# Matching a required mean nearest-neighbour distance within crystals that contain titanium

For 10 crystals that contain titanium, the mean nearest-neighbour distance is computed one by one with PBEsol using VASP, until a value of 1.913 Å within 0.030 Å is found. The candidates are listed below together with their known mean atomic mass.

| candidate | structure | mean atomic mass (u) |
|---|---|---|
| TiTa2V2C5 | I4/mmm | 57 |
| Ti2W5 | Fmmm | 145 |
| Ti3AlB | Pm-3m | 36 |
| Hf3Ti4N7 | C2/m | 59 |
| Hf3Ti | Cu3Au type | 146 |
| SrTiO3 | P4/mbm | 37 |
| TiTaNbC3 | P-3m1 | 60 |
| HfTi3H8 | I4/mmm | 28 |
| Ti3Sn | P6_3/mmc | 66 |
| BaTiO3 | R3m | 47 |

The choice is guided by earlier results for crystals that contain titanium, in which the mean nearest-neighbour distance is mostly larger where the mean atomic mass is higher. For Hf3Ti, the first candidate, a mean nearest-neighbour distance of 3.060 Å is calculated. The value exceeds the target. Next, Ti3AlB is chosen for its lower mean atomic mass (36 u), and 2.291 Å is obtained. Too high a value calls for a lower mean atomic mass, and HfTi3H8, with 28 u, is calculated next, yielding 1.916 Å. The crystal looked for is thus identified, its result matching the target of 1.913 Å.